We looked for an electronic permittivity of 5.71, within 0.06, among 14 crystals that contain chlorine. One candidate at a time was calculated with PBEsol in VASP. For each candidate, the band gap has been calculated previously. The values are collected below.

| candidate | structure | band gap (eV) |
|---|---|---|
| CaClF | P4/nmm | 5.52 |
| Au2BrCl | I4_1md | 1.52 |
| SrCl2 | P-62m | 4.65 |
| Cs5Br4Cl | I4/m | 4.36 |
| Rb3Sb2Cl9 | P321 | 2.23 |
| Cs2BrCl | Heusler | 4.79 |
| Sr4Cl7F | P-43m | 4.90 |
| CsHClF | Ima2 | 5.20 |
| K2LaAgCl6 | Fm-3m | 3.10 |
| BaNa4S2Cl2 | P4/mmm | 2.22 |
| Ba2BrClF2 | P2_1/m | 4.81 |
| YCl3 | P6_3/m | 3.99 |
| Cs2TeBr3Cl3 | Fmm2 | 2.10 |
| K2IClO6 | Pm | 3.75 |

The search is guided by a trend seen in earlier results for crystals that contain chlorine. In these, a larger band gap is mostly accompanied by a lower electronic permittivity.

1. The first candidate was BaNa4S2Cl2, with an electronic permittivity of 3.12.
2. Since the value was below the target, we chose a crystal with a smaller band gap. The choice was Au2BrCl, at 1.52 eV, which gave 5.73.

It is therefore the crystal that was looked for. The search required two runs.